Which of 11 crystals of space group R3m has a density of 8.157 g/cm³, within 0.200 g/cm³? To find out, we calculate the density with HSE06 in the unnamed plane-wave code for one candidate after another. The table below gives the mean atomic mass of every candidate, which is known beforehand.

```
candidate      mean atomic mass (u)
HfTaCN                           96
PbTiO3                           61
HgO                             108
CuGePS                           50
CuGeAsS                          61
Ga4InAs4N                        71
ZnBeTe2                          82
BiSb                            165
Cd5Te2Se3                       105
AlGa3Cd4As4S4                    70
CdSnPb2Se4                      120
```

Among crystals of space group R3m, a higher mean atomic mass has mostly gone with a higher density in earlier results. We use this to pick the next candidate. We start with ZnBeTe2. Its density is 5.341 g/cm³. Too low. Moving to a higher mean atomic mass, the search takes CdSnPb2Se4, at 120 u, which returns 7.341 g/cm³. The value lies below the target. The next candidate, BiSb, has a higher mean atomic mass of 165 u and yields 8.143 g/cm³. BiSb meets the target with 8.143 g/cm³. The search took three runs.